At which pressure does the maximum zone-centre phonon frequency without LO shift of TaS2 (R3m) come to 409.1 cm⁻¹, within 0.4 cm⁻¹? We settle this by calculations with r2SCAN+D3(BJ) in VASP. Calculations are available only at the following settings: 0, 0.5, 1 and 2 GPa.

The search opens with a run at 0 GPa, which gives 407.1 cm⁻¹. The opening run was placed at the edge of the range of settings. Its result fell short of the target, which leaves only the settings on one side to explore. Moving to 0.5 GPa gives 409.2 cm⁻¹. This is within the tolerance, so the search ends here after two runs.